Task: among 9 crystals of space group P4mm, find one with a mean nearest-neighbour distance of 2.5583 Å (tolerance 0.0300 Å). Method: MACE-MPA-0, in MACE 0.3.16, one candidate per run.

The mean atomic mass of each candidate is already known:

| candidate | mean atomic mass (u) |
|---|---|
| Mn2FeNi4Pt | 74.45 |
| TiTaW2 | 149.12 |
| InTlBrCl | 108.64 |
| TiAlCuAg | 61.57 |
| CaHf2PbO6 | 70.03 |
| Al4CoRh2Ru | 59.22 |
| PdPtRu3Si5 | 74.51 |
| Ga2Fe3Co3Ni2 | 60.12 |
| LaB5P | 31.99 |

For crystals of space group P4mm, earlier results indicate that mean atomic mass and mean nearest-neighbour distance mostly rise together: a higher mean atomic mass usually means a larger mean nearest-neighbour distance. The next candidate is picked on this basis.

1. The first candidate is TiAlCuAg. Its mean nearest-neighbour distance: 2.6533 Å.
2. Too high, so a crystal with a lower mean atomic mass is next: Al4CoRh2Ru, with mean atomic mass 59.22 u. It gives 2.5514 Å.

This meets the target of 2.5583 Å, so the search ends with this crystal.